The band gap of crystals of space group Cm: a targeted search

Which of 9 crystals of space group Cm has a band gap of 0.68 eV, within 0.10 eV? The band gap was calculated for one candidate at a time with PBE in CP2K. Structural relaxation was carried out beforehand with PBEsol, and the resulting structures were used without further change.

The table below lists the mean atomic mass of each candidate, which is already known.

<table>
<tr><th>candidate</th><th>mean atomic mass (u)</th></tr>
<tr><td>Zr3Hf3N4</td><td>86.52</td></tr>
<tr><td>Ga3AlAs4</td><td>66.98</td></tr>
<tr><td>Si3Ge2SnC2</td><td>46.53</td></tr>
<tr><td>LaY3Pt4Bi4</td><td>168.49</td></tr>
<tr><td>HfIn2GeO7</td><td>53.89</td></tr>
<tr><td>Y2HfTiO7</td><td>46.92</td></tr>
<tr><td>YAlGaN3</td><td>37.94</td></tr>
<tr><td>Cs3Bi7Se12</td><td>127.69</td></tr>
<tr><td>Si3Pb2</td><td>99.73</td></tr>
</table>

The selection is guided by earlier results for crystals of space group Cm: in these, a higher mean atomic mass mostly goes with a smaller band gap.

A first calculation on Si3Pb2 yields 0.00 eV. The value lies below the target. Zr3Hf3N4, whose mean atomic mass is lower at 86.52 u, is therefore calculated next and gives 0.00 eV. To raise the result, a candidate with a lower mean atomic mass is needed. Ga3AlAs4, at 66.98 u, gives 0.68 eV. Since the value is within the tolerance, this crystal is identified as the one sought, and no further candidates need to be examined.